The aim of this series is to determine at which biaxial strain in the (001) plane the volume per atom of TaAlN2O (C2/m) reaches 12.155 Å³, within 0.020 Å³. Calculations with PBEsol in SIESTA are used to answer this. The runs are restricted to 0, +0.8, +1.6 and +2.4 %, and no other settings are available.

The initial run was made at 0 % and produced 11.708 Å³. It is established that stretching a crystal usually gives it more volume. Given that the value so far is too low, the next setting to examine is +1.6 %, and its result is 12.005 Å³. A linear estimate from the last two results places the target at about +2.41 %. The run was made at +2.4 %, the closest setting available, and yielded 12.153 Å³. This lies within the tolerance of the target, and the search is concluded after three runs.